Aim: find which of 8 crystals of three elements reaches a Young's modulus of 305.6 GPa, give or take 10.0 GPa. Method MACE-MPA-0, program MACE 0.3.16, one crystal at a time. The mean nearest-neighbour distance of every candidate is known from earlier calculations. I list them here.

```
candidate  structure  mean nearest-neighbour distance (Å)
Ga3In5Au4      P-43m                               2.8104
NiPb3P4        I-42m                               2.3935
LaLuS3          C2/m                               2.7155
AlW4C3      P6_3/mmc                               2.2118
In4GeO8         C2/m                               2.0288
TaNb3N4        P-6m2                               2.2115
LiAg3I4         C2/m                               3.0381
TaAlC2        P4/mmm                               2.2040
```

For crystals of three elements, earlier results suggest that the Young's modulus is mostly lower where the mean nearest-neighbour distance is larger. I pick candidates on that basis.

First candidate: Ga3In5Au4. Its Young's modulus comes out as 39.0 GPa.

Too low. I switch to a smaller mean nearest-neighbour distance, choosing AlW4C3 at 2.2118 Å: 280.6 GPa.

Linear estimate: a mean nearest-neighbour distance of about 2.1499 Å. Among the remaining crystals TaAlC2 comes closest at 2.2040 Å. It gives 300.4 GPa.

This crystal meets the target of 305.6 GPa, and the search is over.